## Picking from crystals of space group Pbam a crystal with the right formation energy

Here is the search for a formation energy of -0.651 eV/atom, within 0.070 eV/atom, among 12 crystals of space group Pbam. The formation energy was calculated for one candidate at a time, with PBE+U in VASP 6.6.1. We already have the mean atomic mass for all of them, as listed here.

| candidate | mean atomic mass (u) |
|---|---|
| Al2Fe2Sb2O9 | 37 |
| GdIrC4 | 66 |
| Gd5In4Pd2 | 133 |
| Al2Ni2Bi2O9 | 49 |
| Cr2Ga2In2O9 | 41 |
| Na2NiF4 | 26 |
| Cr2Al2Sb2O9 | 36 |
| Al2Fe2As2O9 | 31 |
| MnHg2F4 | 76 |
| Al2Fe2Bi2O9 | 49 |
| Sc2Cr2Fe2O9 | 30 |
| Ga2Fe2Bi2O9 | 54 |

For crystals of space group Pbam, previous results suggest that where the mean atomic mass is higher, the formation energy is mostly higher too. I let that guide the search. First up was Al2Fe2As2O9, at -2.240 eV/atom. Since the result is below the target, I picked MnHg2F4, whose mean atomic mass is higher, at 76 u. It came out at -2.035 eV/atom. That is too low, so the next candidate had a higher mean atomic mass: Gd5In4Pd2, at 133 u. It gave -0.655 eV/atom. This crystal fits the target, so no further candidates needed checking.